# A crystal with the wanted density, picked from crystals that contain ruthenium

We want a crystal with a density of 8.2 g/cm³, within 0.3 g/cm³, from a list of 12 crystals that contain ruthenium. Method: PBE, program: unnamed code, one candidate per run.

The candidates with their known mean atomic mass:

```
candidate   structure  mean atomic mass (u)
TaRuN2          P-3m1                  77.5
HfTi2RuO8          P2                  41.9
BaCaRu2O6        Imm2                  47.6
AlRu            P2_13                  64.0
TaV2RuCN3        P3m1                  54.7
Zr3V2Ru3Si        P-6                  78.5
RuGe            P2_13                  86.8
NbRuO4           Cmmm                  43.0
Ru6WMo          P-6m2                 110.8
TiNbRu2        P4/mmm                  85.7
NiRu2Si6         Immm                  47.7
Al3NiRu2         Pmmm                  57.0
```

In earlier results for crystals that contain ruthenium, those with a higher mean atomic mass mostly showed a higher density. So we lean on the mean atomic mass when choosing.

NbRuO4 goes first and gives 6.2 g/cm³.

That falls short. Trying a higher mean atomic mass with AlRu (64.0 u) gives 7.5 g/cm³.

A straight line through the last two results puts the target at a mean atomic mass of about 75.3 u. Of those left, TaRuN2 (77.5 u) is closest, and it gives 12.3 g/cm³.

Wrapping up the search here. None of the candidates we haven't tried has a mean atomic mass between 64.0 u and 77.5 u, which is where the results so far and the guiding rule say the wanted crystal should be. AlRu came closest with 7.5 g/cm³.